# The mean nearest-neighbour distance of NiSb2Te4 (single layer) as a function of biaxial strain in its plane

Calculations with PBE, run in VASP 6.6.1, were set up to find the biaxial strain in its plane at which the mean nearest-neighbour distance of NiSb2Te4 (single layer) reached 2.8947 Å, give or take 0.0020 Å. Only a fixed set of settings was available for the simulations: 0, +1, +2 and +3 %.

A first calculation at 0 % yielded 2.8635 Å.

With the current value too low, the search drew on a basic fact: stretching a crystal usually moves its atoms apart. Following it, the next run was made at +1 % and gave 2.8744 Å.

The last two runs, joined by a straight line, pointed to roughly +2.9 %. At +3 %, the closest setting on offer, the result was 2.8939 Å.

This result fell within the tolerance, so no further runs were needed. In all, the search took three runs.